Task: find the pressure at which Al4Ni5Cu3 (P3m1) has a density of 7.48 g/cm³, within 0.04 g/cm³. The runs use PBEsol in VASP. We can run the calculation at 0, 5, 10, 15 and 20 GPa only.

The calculation at 0 GPa comes first. It gives 7.09 g/cm³. The result is too low. Recall that pressure raises the density. We therefore try 10 GPa and get 7.47 g/cm³. The value lies within the tolerance, so we stop.